The target is a minimum direct gap of 3.345 eV, within 0.070 eV, among 9 crystals that contain calcium. Each candidate is calculated separately with LDA (VWN) in FLEUR. All structures had first been relaxed, using PBEsol. The mean atomic mass of each candidate is already known:

| candidate | structure | mean atomic mass (u) |
|---|---|---|
| CaClF | P4/nmm | 31.5 |
| CaWPb2O6 | Fm-3m | 73.4 |
| SrCaO2 | P4/mmm | 39.9 |
| CaTi2PbO6 | P4mm | 43.9 |
| Ca2TeSe | P4mm | 71.7 |
| CaZnAsI | Pmm2 | 76.8 |
| CaSnO3 | R-3 | 41.4 |
| Ca2NCl | R-3m | 32.4 |
| SrCaO2 | Pnma | 39.9 |

Among crystals that contain calcium, a higher mean atomic mass mostly goes with lower values of minimum direct gap, according to earlier results. The search uses this. The first candidate is CaWPb2O6, with a minimum direct gap of 2.309 eV. The value is too low, so CaTi2PbO6 is tried next for its lower mean atomic mass of 43.9 u. It gives 2.701 eV. That is too low, so a crystal with a lower mean atomic mass comes next: CaClF, with 31.5 u. It gives 5.380 eV. A straight line through the last two results puts the target at a mean atomic mass of about 40.9 u. Of the crystals left, CaSnO3 comes nearest (41.4 u), and it gives 3.325 eV. Being close enough to 3.345 eV, this crystal ends the search.